An effective hole mass of 1.553 mₑ, within 0.060 mₑ, is to be found among 9 crystals that contain tellurium. Calculations with vdW-DF-C09 in SIESTA 5.4.2 are carried out for one candidate at a time. Prior to these calculations, the structures had been relaxed with rev-vdW-DF2.

For each candidate, the band gap has already been calculated. The values are given below.

```
candidate	structure	band gap (eV)
GeBi2Te4	R3m	0.310
Mo4Te7Se	Pm	0.662
SnBi4Te7	P-3m1	0.355
GeSnBi4Te8	C2/m	0.433
WMo3Te6Se2	P3m1	0.585
W2Mo2TeSe7	P3m1	0.605
WMo3Te5Se3	P3m1	0.351
MoTeSe	Cm	0.584
Ge2TeSe	Pmc2_1	0.396
```

For crystals that contain tellurium, a larger band gap has mostly been found to go with a larger effective hole mass in earlier results, and the choice of the next candidate is guided accordingly.

The search begins with GeBi2Te4, and its effective hole mass is found to be 0.185 mₑ. The value is too low. The next candidate is therefore WMo3Te6Se2, whose band gap is larger, at 0.585 eV, and for which 1.512 mₑ is obtained. The result lies within the tolerance of the target, so this is the crystal that was looked for, and the search is concluded after two runs.